## Mean nearest-neighbour distance of Zr2InB (P6_3/mmc) as a function of shear strain between [11-20] and [1-100]

The shear strain between [11-20] and [1-100] is sought at which the mean nearest-neighbour distance of Zr2InB (P6_3/mmc) comes to 2.5624 Å, to within 0.0007 Å. Runs use MACE-MPA-0 with MACE 0.3.16. The entries for this crystal cover 0, +1.5, +3 and +4.5 % and no other settings.

A first calculation at 0 % yields 2.5724 Å.

A value above the target at the end of the range leaves only one direction open. The run with +3 % comes next and gives 2.5626 Å. This value is close enough to 2.5624 Å, so no further runs are needed. Total: two runs.